Determination of the biaxial strain in the (001) plane at which AlGa3SbAs2P (Pm) attains a given in-plane stress

The in-plane stress of AlGa3SbAs2P (Pm) is to be brought to -1.030 GPa, with a tolerance of 0.200 GPa, by varying the biaxial strain in the (001) plane. All values are obtained from PBEsol calculations in VASP 6.6.1. The settings at which a calculation may be performed are restricted to -1.5, -0.75, +0.75 and +1.5 %.

At +0.75 %, the calculation yields 1.074 GPa. It is known that more stretching needs more tensile stress. With the current value too high, the setting is therefore moved to -0.75 %, and -1.108 GPa is obtained. The target of -1.030 GPa is thus met within the tolerance, and the search is complete after two runs. By interpolation between the runs, a value of exactly -1.030 GPa is estimated at approximately -0.696 %.